# Finding the biaxial strain in the (0001) plane that gives MgZnNF (P-6m2) a set density

At which biaxial strain in the (0001) plane would the density of MgZnNF (P-6m2) come to 4.35 g/cm³, within 0.01 g/cm³? We answered this with PBEsol runs in Quantum ESPRESSO 7.5. Only the settings -3, -2, -1 and 0 % were accessible to the calculations.

A first run at 0 % gave 4.28 g/cm³. The value was too low. Since stretching a crystal usually lowers its density, the next run used −1 %, which gave 4.35 g/cm³. This met the target of 4.35 g/cm³ within the tolerance after two runs in total.